**Candidates with a given elastic constant C11 from crystals that contain calcium**

Using SevenNet-0 in SevenNet, the elastic constant C11 is calculated candidate by candidate until one of the 12 crystals that contain calcium comes within 10.0 GPa of 378.8 GPa. The table below lists the formation energy of each candidate, taken from earlier calculations.

| candidate | formation energy (eV/atom) |
|---|---|
| CaCuS2 (P4/mmm) | -0.9642 |
| SrCaNF (R3m) | -1.9577 |
| CaNbO3 (cubic perovskite) | -2.6751 |
| CaCuO2 (P4/mmm) | -1.8054 |
| Ca2TaAlO6 (P4/mmm) | -3.0285 |
| Ca4HfO6 (R-3c) | -3.0780 |
| CaOsSeO2 (P4/mmm) | -1.2290 |
| Ca3GeAs (Pm-3m) | -0.5844 |
| CaInAsSe (R3m) | -0.9212 |
| CaPt3PbO8 (R3m) | -1.0727 |
| CaCuSe2 (P4/mmm) | -0.8694 |
| CaTiS3 (P4mm) | -1.4710 |

Within crystals that contain calcium, earlier results point to a lower elastic constant C11 for those with a higher formation energy, in most cases. This serves as a guide in the search. Starting with CaCuS2, the calculation gives 139.2 GPa. Since the value is below the target, a candidate with a lower formation energy is chosen: Ca2TaAlO6, at -3.0285 eV/atom. Its result is 373.7 GPa. That makes it the crystal sought, and the search stops after two runs.